**Matching a target ionisation energy within films that contain carbon**

Which of 16 films that contain carbon has an ionisation energy of 4.22 eV within 0.10 eV? The ionisation energy is calculated with PBE in VASP 6.6.1, one candidate at a time.

Previously calculated mean nearest-neighbour distances of the candidates are given in the table below.

```
candidate       crystal structure                   film  mean nearest-neighbour distance (Å)
SrCO3(110)                   Pnma                 11.2 Å                                1.531
PbCO3(010)                   Pnma                 10.5 Å                                1.542
TiSiC2(11-20)              P6_3mc                  8.1 Å                                1.889
In2TeC(11-20)                 R3m                  4.0 Å                                2.317
CO2(100)                 P4_12_12                  6.1 Å                                1.294
Ca4TeCI2(010)                C2/m                  8.3 Å                                2.662
SiC3(11-20)                   R3m                  4.3 Å                                1.560
Tl2CO(11-20)                 P3m1                  3.8 Å                                2.207
Al2CO(010)                   Ima2                  7.8 Å                                1.873
HfSiC2(11-20)                 R3m                  6.6 Å                                1.924
CaAl2C2(110)                 P2/m                  5.0 Å                                2.050
MgCO3(110)                   Pnma                  7.0 Å                                1.433
LiBC(11-20)              P6_3/mmc                  4.1 Å                                1.689
Li2CO3(001)                  C2/c                 11.5 Å                                1.497
Cs2C2SN2O(100)                  –  8 Å, O at the surface                                1.761
Si2GeSnC2(010)                 Cm                  7.0 Å                                1.979
```

Previous results for films that contain carbon link a larger mean nearest-neighbour distance mostly to a lower ionisation energy, and the choice is based on this.

First, CaAl2C2(110) is calculated, giving 3.24 eV. Being too low, the result calls for a smaller mean nearest-neighbour distance. Al2CO(010), with 1.873 Å, gives 4.19 eV. This crystal matches the target of 4.22 eV within tolerance and is the one sought, found after two runs.